We want to know the biaxial strain in the (001) plane at which Sc3Al3Ga2P8 (Cmm2) has a band gap of 1.72 eV, to within 0.01 eV. The runs below were done with HSE06 in VASP. The crystal structures were relaxed beforehand with a different method, r2SCAN. Results can be looked up for the settings -1.6, -0.8, 0, +0.8 and +1.6 %, but not for any intermediate setting.

The first run, at 0 %, gives 1.68 eV. This value is too low. With only one run we cannot tell in which direction to move, so we try -1.6 % next and get 1.57 eV. From a linear estimate based on the last two runs, the target should lie at about +0.58 %. Running at +0.8 %, the closest available setting, gives 1.72 eV. This meets the target within the tolerance. In total the search took three runs.